Target band gap search in crystals that contain zinc

Sought here is a crystal among 13 crystals that contain zinc with a band gap of 3.51 eV, within 0.08 eV. Values come from HSE06@PBE in GPAW, one candidate at a time. Relaxation of the structures had been done with PBEsol ahead of these runs.

The table below lists the mean atomic mass of each candidate, which is already known.

```
candidate,structure,mean atomic mass (u)
MgZnO2,I-42d,30.4
Zn5SeS4,Cm,53.4
NaZnHI2,Pmmm,68.6
ZnHgSiS4,I-4,60.3
Mg3Zn2CdO6,P1,34.3
Zn3Be3TeSe3S2,P31m,54.3
Mg2ZnCdO4,P4mm,36.3
Zn3AlGa2In3O12,Cm,42.8
ZnBe2Cd3Te6,P1,98.9
Zn3HgTe4,Cm,113.4
NaZnHBr2,Pmmm,49.8
Mg3ZnS3O,Amm2,31.3
CaZn2P2,P-3m1,46.6
```

The choice is guided by earlier results for crystals that contain zinc: where the mean atomic mass is higher, the band gap is mostly smaller.

For Zn3HgTe4, the first candidate, the band gap is 1.49 eV.

Since the result falls short of the target, Zn3Be3TeSe3S2 follows, with a lower mean atomic mass of 54.3 u, and yields 3.56 eV.

After two runs, Zn3Be3TeSe3S2 gives 3.56 eV, which meets the target of 3.51 eV.